We search 9 crystals that contain cadmium for a crystal with a minimum direct gap of 3.650 eV, accepting deviations up to 0.100 eV. Each candidate is calculated separately with B1WC in VASP. The crystal structures were taken from an earlier relaxation with r2SCAN. Already available for every candidate is the mean atomic mass, listed in the following table.

| candidate | mean atomic mass (u) |
|---|---|
| CdCu2SnSe4 (I-42m) | 84.26 |
| CdCu2GeTe4 (I-4) | 102.82 |
| CdSe (wurtzite) | 95.69 |
| Mg2ZnCdS4 (P3m1) | 44.33 |
| Mg2ZnCdO4 (P3m1) | 36.30 |
| Cd2TeSe (P-4m2) | 107.85 |
| Mg2ZnCdSe4 (P3m1) | 67.79 |
| Mg4ZnCdO6 (P-3m1) | 30.92 |
| Mg2ZnCdTe4 (P3m1) | 92.10 |

Among crystals that contain cadmium, a higher mean atomic mass has in earlier results mostly gone together with a smaller minimum direct gap. The search uses this to decide which candidate to try.

The calculation for Mg2ZnCdO4, the first candidate, yields 2.269 eV. Because the last result is too low, we move to Mg4ZnCdO6, whose mean atomic mass of 30.92 u is lower. The calculation yields 3.671 eV. That agrees with the target of 3.650 eV closely enough, so this is the crystal in question, and the search stops.